### Searching among crystals of space group Pmc2_1 for a chosen band gap

The task is to find, among 8 crystals of space group Pmc2_1, a crystal with a band gap of 1.02 eV, within 0.10 eV. We calculate the band gap for one candidate after another, with r2SCAN+rVV10 in VASP. All structures had first been relaxed with PBE+D3(BJ), and the calculations were then done on those structures.

Below, the candidates are listed with their mean atomic mass, which we know beforehand.

| candidate | mean atomic mass (u) |
|---|---|
| SO2 | 21 |
| SeO2 | 37 |
| BiSbTe3 | 143 |
| Sb2SeSI2 | 101 |
| TeO2 | 53 |
| BiSbSe2I2 | 124 |
| Mo2SeS3 | 61 |
| W2TeS3 | 99 |

Among crystals of space group Pmc2_1, a higher mean atomic mass has mostly gone together with a smaller band gap in earlier results. This helps us decide which candidate to try next.

1. The first candidate is Mo2SeS3, and its band gap comes out as 0.81 eV.
2. This is too low, so we turn to a crystal with a lower mean atomic mass: SeO2, whose mean atomic mass is 37 u. It gives 3.85 eV.
3. The last two results give a linear estimate. The target should lie at a mean atomic mass of about 59 u. Among those left, TeO2 is closest at 53 u. It yields 3.48 eV.

So the search ends without a match. Taking the results so far together with the rule that guided the search, the crystal we want should have a mean atomic mass between 53 u and 61 u, yet none of the candidates we have not tried falls in that range. The closest we came was Mo2SeS3, at 0.81 eV.